The target is a formation energy of -0.87 eV/atom, within 0.10 eV/atom. There are 16 crystals that contain zirconium to choose from. Each is calculated in turn with SevenNet-l3i5 in SevenNet 0.13.0.

We start from known values of the mean nearest-neighbour distance. Earlier calculations give them for all candidates, as listed below.

| candidate | mean nearest-neighbour distance (Å) |
|---|---|
| Zr3SiO8 (P2/m) | 1.98 |
| Zr3HfO8 (C2/c) | 2.08 |
| Zr2HfPb3O9 (Cmmm) | 2.21 |
| Zr3HfO8 (P1) | 2.10 |
| Zr4C3N (R-3m) | 2.33 |
| ZrVC2 (P4/nmm) | 2.14 |
| BaSrZr2O6 (Amm2) | 2.23 |
| Zr3NbO8 (Pmmm) | 2.21 |
| Zr2V2C3N (R-3m) | 2.20 |
| Zr2HfAl3Ni3 (Amm2) | 2.58 |
| Zr2TeN (Pmm2) | 2.54 |
| ZrZn2 (cubic Laves) | 2.77 |
| ZrTa3C4 (R-3m) | 2.25 |
| Zr3GeO8 (Pmmm) | 2.16 |
| Ca2ZrVS6 (P-3m1) | 2.49 |
| BaSrZr2O6 (Pmn2_1) | 2.23 |

Among crystals that contain zirconium, a larger mean nearest-neighbour distance mostly goes with a higher formation energy. This follows from earlier results and guides the search.

1. For Zr2HfPb3O9, the first candidate, the calculated formation energy is -2.44 eV/atom.
2. Too low. A crystal with a larger mean nearest-neighbour distance is next. Ca2ZrVS6 has 2.49 Å and gives -1.34 eV/atom.
3. By a linear estimate, the target needs a mean nearest-neighbour distance of about 2.61 Å. Among the remaining crystals, Zr2HfAl3Ni3 is closest at 2.58 Å. Its result is -0.67 eV/atom.
4. A straight line through the last two results puts the target at a mean nearest-neighbour distance of about 2.55 Å. Of the candidates left, Zr2TeN comes nearest, with 2.54 Å. It gives -0.88 eV/atom.

This is the crystal we were looking for. No more candidates are needed.